I wanted to find out which of 10 crystals of three elements had a maximum zone-centre phonon frequency without LO shift of 804 cm⁻¹, within 6 cm⁻¹. The candidates were calculated one at a time with r2SCAN+rVV10 in the unnamed code. For each candidate, the mean nearest-neighbour distance was known from earlier calculations. The values were as follows.

| candidate | mean nearest-neighbour distance (Å) |
|---|---|
| NbMoTe4 (P-6m2) | 2.7609 |
| Ti2ZnSn (Pmmm) | 2.7725 |
| NaAgSe (P4/nmm) | 2.8365 |
| Hf3NbS8 (P-3m1) | 2.5081 |
| MgSiO3 (R-3) | 1.8070 |
| Sc2Ge2Se5 (P-3m1) | 2.7062 |
| In2GeTe4 (R3m) | 2.8887 |
| Ti2CdPb (Pmmm) | 2.9446 |
| MoSnTe4 (P-6m2) | 2.8822 |
| MoTeSe (P6_3mc) | 2.5991 |

Since earlier results for crystals of three elements mostly paired a larger mean nearest-neighbour distance with a lower maximum zone-centre phonon frequency without LO shift, this was used to decide which candidate to try. I started with NaAgSe, which gave 179 cm⁻¹. Because the result was too low, the search turned to a smaller mean nearest-neighbour distance. MgSiO3, with a mean nearest-neighbour distance of 1.8070 Å, gave 802 cm⁻¹. This was the crystal that was being looked for, so the search ended.